## Finding the pressure that gives Al2In2S3O3 (R3) a chosen lattice parameter a

The target is a lattice parameter a of 5.62 Å for Al2In2S3O3 (R3), within 0.01 Å, and the variable to adjust is the pressure. Each run was a calculation with PBE in VASP. In practice, runs were possible at the following settings and no others: 0, 5, 10 and 15 GPa.

I started at 5 GPa, which gives 5.71 Å. It is known that pressure usually shortens the lattice parameters. As the result up to this point was too high, this pointed towards 10 GPa, which gave 5.66 Å.

The last two runs, joined by a straight line, point to about 14.0 GPa. At 15 GPa, the closest setting to that, the value is 5.61 Å. This is close enough to 5.62 Å to meet the tolerance, and so the search ended.